**In2O3 (R-3c): setting the mean nearest-neighbour distance by share of In replaced by Al**

Calculations with SevenNet-l3i5, run in SevenNet 0.13.0, are used to find the share of In replaced by Al at which In2O3 (R-3c) has a mean nearest-neighbour distance of 1.95 Å to within 0.01 Å. Runs can be performed only at 0, 25, 50, 75 and 100 %.

At 25 %, the first result is 2.02 Å. Too high, but a single run cannot show which way to go. A second run at 75 % gives 1.91 Å. The straight line through the two most recent runs meets the target at about 57 %. At 50 %, the nearest setting, the result is 1.95 Å. The result is close enough to the target, and no further runs are needed.